For SiGeN2O (Cm), the biaxial strain in the (001) plane is varied until the band gap reaches 3.5 eV within 0.1 eV. Each run is a PBE calculation in GPAW. At present, the runs are limited to -1.5, 0, +1.5 and +3 %.

A first calculation at 0 % yields 3.3 eV. This is too low, and one run does not show which way to go, so a second run follows at +3 %. It gives 3.0 eV.

A linear estimate from the previous two runs gives about −2.0 %. Next comes −1.5 %, the nearest available setting, with 3.5 eV. That result is close enough to 3.5 eV, and the search stops after three runs.